Using HSE06@PBE calculations in GPAW 26.7.0, one crystal at a time, we look among 13 films with (100) faces for an ionisation energy of 5.12 eV, within 0.20 eV. The crystal structures used here had been relaxed beforehand with another method, PBE. We start from what earlier calculations have already established, namely the band gap of each candidate, given in the table that follows.

\begin{tabular}{lrrr}
\hline
candidate & crystal structure & film & band gap (eV) \\
\hline
Si3Pb2C5(100) & C2 & 3.7 Å & 0.956 \\
Si5Ge(100) & I-4m2 & 5.9 Å, H-capped & 2.201 \\
CdSO4(100) & Pmn2\_1 & 16.4 Å & 4.629 \\
SrAgSeF(100) & P4/nmm & 10.5 Å & 1.561 \\
LiSiNO(100) & Pca2\_1 & 13.1 Å & 5.066 \\
Cd2HgTe3(100) & I-4m2 & 4.7 Å & 2.191 \\
SiSnSeO3(100) & – & 9 Å, Se at the surface & 0.901 \\
BaZnPF(100) & P4/nmm & 6.3 Å & 1.532 \\
SiGeO4(100) & Cmmm & 9.2 Å & 4.222 \\
MgSiO3(100) & C2/m & 15.6 Å & 4.941 \\
Mg3Zn2Sn3O8(100) & – & 8 Å, Sn at the surface & 2.075 \\
MgH2(100) & rutile & 6.8 Å & 4.322 \\
Al4N3F3(100) & C2 & 16.4 Å & 2.897 \\
\hline
\end{tabular}

Earlier results give a useful hint here. For films with (100) faces, a larger band gap mostly goes together with a higher ionisation energy, so we can use the band gap of each candidate to guide the choice.

The first candidate is CdSO4(100), and its ionisation energy comes out as 9.00 eV.

Since the result is too high, we choose Si3Pb2C5(100), whose band gap of 0.956 eV is smaller. The calculation gives 4.40 eV.

Joining the last two results by a straight line, we expect the target near a band gap of 1.531 eV. The closest remaining candidate is BaZnPF(100), at 1.532 eV, which yields 4.24 eV.

With BaZnPF(100) the value moved the wrong way, which shows that the band gap is not the only thing that matters. We carry on. We are below the target and therefore move to a larger band gap. For Si5Ge(100), at 2.201 eV, we find 5.21 eV.

With this result the search ends, since the crystal matches the target of 5.12 eV.